## Which of the crystals of space group I4/mmm has the wanted refractive index at 193 nm?

The goal is a refractive index at 193 nm of 2.36, within 0.05. The candidates are 10 crystals of space group I4/mmm. We calculate them one after the other with r2SCAN, using VASP 6.6.1. Here is the band gap for each candidate, taken from earlier calculations.

```
candidate   band gap (eV)
Ca2GeO4             3.922
Ba2PdPbO4           0.000
BaTa2Bi2O9          2.587
MgSn2SeS2           0.653
Lu5YAl2N2           0.000
In                  0.000
MgPb2SeS2           1.374
MgGe2SeS2           0.672
Ti3Bi4O12           2.003
Ba2SnO4             3.422
```

We use a trend from earlier results. In crystals of space group I4/mmm, a larger band gap usually comes with a higher refractive index at 193 nm.

1. For Lu5YAl2N2, the first candidate, the refractive index at 193 nm is 1.27.
2. This falls short. We try BaTa2Bi2O9, with a larger band gap of 2.587 eV. It gives 2.22.
3. We draw a straight line through the last two results. It points to a band gap of about 2.968 eV. The closest remaining crystal is Ba2SnO4 (3.422 eV). Its result is 2.52.

After three runs, no crystal was found. The results point to a band gap from 2.587 eV to 3.422 eV. None of the remaining candidates falls in this window. BaTa2Bi2O9 came closest, at 2.22.